Finding the strain along [100] under uniaxial stress that gives ScAl2GaN4 (P4mm) the desired minimum direct gap

At which strain along [100] under uniaxial stress does the minimum direct gap of ScAl2GaN4 (P4mm) come to 1.876 eV, within 0.009 eV? The question was answered with HSE06 calculations carried out in VASP. The geometries were taken from an earlier relaxation with PBE. Runs are available at -3, -2, -1 and 0 % and at no other settings, which means the setting in question can only be one of these.

At 0 %, the first value obtained is 1.928 eV. The first run sat at one end of the available settings, and its value came out too high. That left settings on one side only, so the search moved to −1 %, which gave 1.876 eV. The result is within the tolerance of the target, which concludes the search.